This entry tracks a search for the strain along [0001] under uniaxial stress that brings the density of TaNbCN (P3m1) to 11.094 g/cm³, within 0.020 g/cm³, using r2SCAN calculations in GPAW 26.7.0. Calculations are available only at the following settings: -2.4, -1.2, 0, +1.2 and +2.4 %.

The first run, at 0 %, gives 11.188 g/cm³.

The value so far is too high. Since stretching a crystal usually lowers its density, the next setting to try is +1.2 %, which gives 11.096 g/cm³. The search is finished: the result lies within the tolerance, reached in two runs.